The task was to find, by calculation with SCAN in VASP, the share of W replaced by Mo at which W2SeS3 (single layer) has an ionisation energy of 5.884 eV within 0.010 eV. The crystal structures were relaxed beforehand with a different method, LDA. I should say that runs are possible at 0, 25, 50, 75 and 100 % and at nothing in between.

The first run was at 100 %, with a result of 5.938 eV.

Next comes 75 %, with a result of 5.879 eV. The reason for this choice is that the first run, at an end of the available settings, gave a value that was too high, which leaves only one side open.

That meets the target within the tolerance, so there was no need to go further. In all, the search used two runs.

Between the runs, an interpolation puts exactly 5.884 eV at about 77.1 %.